At which biaxial strain in the (001) plane does the in-plane stress of ZrHf4C2N3 (Imm2) reach 3.07 GPa, within 0.60 GPa? Calculations with PBE in VASP answer this. Calculations are available only at the following settings: -1, -0.5, +0.5 and +1 %.

A first calculation at +1 % yields 5.35 GPa.

The value so far is too high. Since more stretching needs more tensile stress, the next run moves to +0.5 %, which gives 2.72 GPa.

Here the result meets the tolerance, and the search ends.

Between the runs, an interpolation places 3.07 GPa at about +0.567 %.